This report covers a search for the share of Si replaced by Ge that gives Si (C2/m) a mean nearest-neighbour distance of 2.368 Å within 0.005 Å, based on r2SCAN calculations in GPAW. The search is confined to 0, 37.5, 62.5, 75 and 100 %, since runs are possible at these settings only.

Starting at 75 %, the result is 2.408 Å. The result lies above the target. A second run at 100 % is made to find the direction and yields 2.443 Å.

The last two runs, joined by a straight line, point to roughly 46 %. Run at 37.5 %: 2.368 Å. This is within tolerance of the target, and the search ends.